At which pressure does the lattice parameter c of WTeS (R3m) reach 19.112 Å, within 0.020 Å? We answer this with LDA calculations in GPAW. We can run the calculation at 0, 0.5, 1 and 2 GPa, but not at any other setting.

Starting from 2 GPa, the calculation returns 18.907 Å.

Setting 1 GPa is tried next and gives 19.109 Å. The choice follows from the last result being too low, since pressure usually shortens the lattice parameters. This meets the target: at 1 GPa the value is 19.109 Å, after two runs.